# Selecting a crystal from crystals of three elements by its elastic constant C44

Which of 11 crystals of three elements has an elastic constant C44 of 112 GPa, within 4 GPa? I calculate the elastic constant C44 with PET-OMat-S in UPET 0.3.1, one candidate at a time. Earlier calculations provide the mean nearest-neighbour distance for all candidates, as follows.

```
candidate  structure  mean nearest-neighbour distance (Å)
Ni2CuPb         P3m1                                 2.60
Sc7InN8         R-3m                                 2.26
LiGaS2          R-3m                                 2.52
MgSnN2          P3m1                                 2.07
In2Ni3Cu3       R-3m                                 2.59
Co2NiIr         P3m1                                 2.49
MnCrP         P4/nmm                                 2.31
Nb2SnC      P6_3/mmc                                 2.41
BaLi2Se2      I4/mmm                                 2.76
TiAlO3           R3c                                 1.92
GaTlTe2       I4/mcm                                 2.88
```

Earlier results for crystals of three elements show that those with a larger mean nearest-neighbour distance mostly have a smaller value of elastic constant C44. I use this to choose the next candidate.

First I calculate GaTlTe2 and get 10 GPa. Too low, so I move to a smaller mean nearest-neighbour distance and pick Sc7InN8 (2.26 Å). The result is 118 GPa. Drawing a straight line through the last two points, I expect the target near a mean nearest-neighbour distance of 2.29 Å. I take MnCrP, at 2.31 Å the nearest one left, and get 110 GPa. This crystal meets the target, and I end the search.